The task is to find a crystal with a Young's modulus of 287 GPa, within 10 GPa, among 16 crystals of four elements. The Young's modulus of each candidate is computed separately with PET-OMAD-S in UPET 0.3.1. The formation energy of each candidate is known from earlier calculations and is listed below.

| candidate | formation energy (eV/atom) |
|---|---|
| SiGeSnN4 (Cm) | −0.2604 |
| SbAs3Te5Se (Cm) | −0.0600 |
| Be2Pb2As3P (R3m) | 0.1001 |
| Cd2SnPb2S5 (R3m) | −0.5204 |
| HfTi2TaN4 (P3m1) | −1.7403 |
| SiGe3Sn2N8 (R-3m) | −0.2190 |
| Ti2WCN2 (P3m1) | −1.1665 |
| ScAl2InN4 (Cm) | −1.0913 |
| HfTa6NbC4 (Cm) | −0.6464 |
| Zr2Ti2SiGe (C2/m) | −0.7389 |
| YAl2InN4 (C2/m) | −0.9760 |
| La4AlAgSn2 (C2/m) | −0.6240 |
| TaSi3Ge3C (P3m1) | 0.1875 |
| TaW2Si3Ge3 (Cm) | −0.2672 |
| Ga3InSb2As2 (Pm) | −0.1734 |
| ZrHf2CN2 (Imm2) | −1.6949 |

For crystals of four elements, earlier results indicate that the Young's modulus is mostly lower where the formation energy is higher. The choice of candidates follows this trend.

A first calculation, for Ga3InSb2As2, yields a Young's modulus of 70 GPa. The result falls short of the target. We therefore choose Ti2WCN2, whose formation energy is lower (−1.1665 eV/atom), and obtain 367 GPa. From the last two results, a linear estimate gives a formation energy of roughly −0.8990 eV/atom. Among the candidates left, YAl2InN4 is nearest with −0.9760 eV/atom. The result is 291 GPa. The result for YAl2InN4, 291 GPa, satisfies the condition. The search ends after three runs.